### Finding the right strain along [111] under uniaxial stress for a chosen mean nearest-neighbour distance in PbTe (rock salt)

The goal is a mean nearest-neighbour distance of 3.2255 Å for PbTe (rock salt), give or take 0.0007 Å. The question is what strain along [111] under uniaxial stress gets there. We use PBEsol calculations in VASP to find out. Runs were possible at a fixed set of settings only. These were 0, +1.2, +2.4 and +3.6 %.

A first calculation at 0 % gives 3.2218 Å. The current value is too low. Here the physics helps, since stretching a crystal usually moves its atoms apart. The next setting is therefore +2.4 %. It gives 3.2303 Å.

Draw a straight line through the last two points. It reaches the target near +1.0 %. At +1.2 %, the nearest option, the result is 3.2258 Å. The target is reached, and the search ends after three runs.